Problem: at which pressure does the volume per atom of CsCl (rock salt) reach 37.614 Å³, within 0.400 Å³? We answer this with calculations using PBEsol in ABINIT. Only the settings 0, 1.5, 3 and 6 GPa are available for the calculations.

A first calculation at 0 GPa yields 40.968 Å³. We have a value that is too high. It is known that pressure lowers the volume per atom. That points the search toward 3 GPa. With 3 GPa we obtain 35.614 Å³.

From the last two points, a straight line predicts the target at roughly 1.9 GPa. We choose 1.5 GPa, which is closest. The result is 37.753 Å³. At 1.5 GPa we obtain 37.753 Å³. This lies within the tolerance, so the answer is 1.5 GPa. The search used three runs.